Question for this entry: which of the 9 crystals that contain beryllium reaches a maximum zone-centre phonon frequency without LO shift of 565 cm⁻¹ (within 5 cm⁻¹)? Each candidate gets its own PET-MAD-S 1.6 calculation in UPET 0.3.1.

Listing the bulk modulus of each candidate, taken from calculations done before:

```
candidate    structure  bulk modulus (GPa)
Mg2Zn3BeTe6       P3m1                  43
Be2CdN2          P-3m1                 183
BeHgSn2As4         I-4                  60
BeCd2HgTe4          Pm                  41
BeCdSeS           Pmm2                  68
Be4HgSe4S         Imm2                  73
Be5HgTe6            Cm                  53
Be2GaCuS4        I-42m                  89
Mg3Be2Se4S       I-4m2                  58
```

From what I have seen before for crystals that contain beryllium, the bulk modulus and the maximum zone-centre phonon frequency without LO shift tend to rise together. I pick candidates on that basis.

1. Candidate 1 is BeCdSeS. Result: 525 cm⁻¹.
2. Too low. I moved to Be2GaCuS4, whose bulk modulus is higher (89 GPa), and got 563 cm⁻¹.

Close enough to 565 cm⁻¹. This is the one.